**Searching among arsenic-doped crystals for a given change in volume per atom**

Which of 12 arsenic-doped crystals has a change in volume per atom of −1.8 %, within 0.2 %? To find out, the change in volume per atom is calculated with PET-OMat-S in UPET 0.3.1 for one candidate at a time. Earlier calculations give the distance to the site's neighbours of each candidate, as listed in the following table.

```
candidate,crystal structure,defect,mean distance to neighbours (Å)
W3MoSi8,Cmmm,"As-doped, cell of 36 atoms",2.662
ScInTe2,R3m,"As-doped, cell of 28 atoms",2.739
BeO,P4_2/mnm,"As-doped, cell of 32 atoms",2.072
ZrSiS,P4/nmm,"As-doped, cell of 24 atoms",2.707
Pb3TeS2,P-3m1,"As-doped, cell of 24 atoms",3.044
MgZnSe2,P4/mmm,"As-doped, cell of 32 atoms",2.678
ZnSe,wurtzite,"As-doped, +2% biaxial strain in the (0001) plane, cell of 36 atoms",2.410
SiC,R3m,"As-doped, cell of 40 atoms",2.190
Na2Te,Pnma,"As-doped, cell of 24 atoms",3.125
Si5Ge7,P3m1,"As-doped, cell of 36 atoms",2.529
AlGa2In2P5,I-4m2,"As-doped, cell of 50 atoms",2.610
PdS,P4_2/m,"As-doped, cell of 32 atoms",2.428
```

Earlier results for arsenic-doped crystals show that those with a larger distance to the site's neighbours mostly have a smaller change in volume per atom. This trend guides the choice of candidates.

1. The first candidate is As-doped W3MoSi8, whose change in volume per atom comes out at 0.6 %.
2. Since the value exceeds the target, the search moves to As-doped Pb3TeS2, whose distance to the site's neighbours of 3.044 Å is larger. Its result is −2.1 %.
3. The result lies below the target. The next candidate therefore has a smaller distance to the site's neighbours, namely As-doped ScInTe2 at 2.739 Å, and gives −1.7 %.

That matches the target of −1.8 % within the tolerance, so this is the crystal that was looked for.